## Crystals that contain germanium: a search on minimum direct gap

There are 14 crystals that contain germanium to choose from. We want one whose minimum direct gap is 0.63 eV, to within 0.10 eV. The minimum direct gap is calculated for each candidate in turn, with VASP 6.6.1 at the PBE level. We already have mean nearest-neighbour distances for all candidates from earlier calculations. They are listed below.

| candidate | mean nearest-neighbour distance (Å) |
|---|---|
| NaAgGeO3 (Pmm2) | 1.928 |
| GeO2 (Cc) | 1.760 |
| CaHgGeSe3 (P-6) | 2.646 |
| HfGe3O8 (C2/m) | 1.933 |
| Ca2Ge (antifluorite) | 3.122 |
| GePbO2 (Cmc2_1) | 1.990 |
| Hf2SiGeO8 (R3m) | 1.730 |
| ZnGeO2 (R-3m) | 2.241 |
| HfGe3O8 (Immm) | 1.929 |
| Si3Ge4Sn (Pmm2) | 2.451 |
| ZrGe2SnO6 (P4/mmm) | 2.207 |
| HfGeO4 (P-42_1m) | 1.953 |
| Hf4SiGeSn2O16 (Pmmm) | 1.960 |
| Sc2GeSnO7 (Cm) | 1.896 |

In earlier results for crystals that contain germanium, candidates whose mean nearest-neighbour distance is larger mostly have a minimum direct gap that is smaller. We rely on this when choosing.

1. The search begins with Sc2GeSnO7, which gives 3.47 eV.
2. Too high. We move to a larger mean nearest-neighbour distance and try Ca2Ge (3.122 Å). The result is 0.58 eV.

Ca2Ge meets the target with 0.58 eV. The search took two runs.